### Search over pressure for a target density in InAuTe2 (P-6m2)

The target is a density of 7.28 g/cm³ for InAuTe2 (P-6m2), with a tolerance of 0.02 g/cm³. We vary the pressure and compute each setting with LDA in VASP 6.6.1. The setup permits runs at 0, 0.5, 1 and 2 GPa. No intermediate or further settings enter the calculation.

The first run, at 0 GPa, gives 7.20 g/cm³. The current value is too low. Since pressure raises the density, the search moves to 0.5 GPa, which gives 7.29 g/cm³. That meets the tolerance, so no further run is needed. Exactly 7.28 g/cm³ would follow at about 0.444 GPa, by interpolation between the runs.